## KNaCo4Se4 (C2/m): tuning the density through the biaxial strain in the (001) plane

For KNaCo4Se4 (C2/m), the density depends on the biaxial strain in the (001) plane. The aim is a density of 5.41 g/cm³, within 0.01 g/cm³. We calculate it with PBE in VASP. Runs are possible at -1.5, -0.75, 0, +0.75 and +1.5 %, and at no other setting.

The first setting is 0 %. It gives 5.30 g/cm³. The current value is too low. We recall that stretching a crystal usually lowers its density. This points to -1.5 % as the next setting, and the calculation gives 5.41 g/cm³. The result is close enough to 5.41 g/cm³. The search is complete after two runs.